**Finding the pressure that gives ScGa3N4 (P-6m2) the wanted volume per atom**

This entry searches for the pressure at which the volume per atom of ScGa3N4 (P-6m2) is 11.56 Å³, allowing 0.02 Å³. PET-OMat-S calculations in UPET supply the values. The setup allows runs at 0, 1.5, 3, 4.5 and 6 GPa, with no settings in between or beyond these.

I start at 0 GPa, which gives 11.99 Å³. So far the result is too high. It is known that pressure lowers the volume per atom. That points to 3 GPa as the next setting, and it gives 11.77 Å³. A straight line through the last two runs reaches the target at about 5.9 GPa. The nearest available setting is 6 GPa, which gives 11.57 Å³. With 11.57 Å³ at 6 GPa, the target of 11.56 Å³ is met. The search used three runs.

The runs described so far are listed below in the order in which they were done.

```
pressure (GPa)  volume per atom (Å³)
0                              11.99
3                              11.77
6                              11.57
```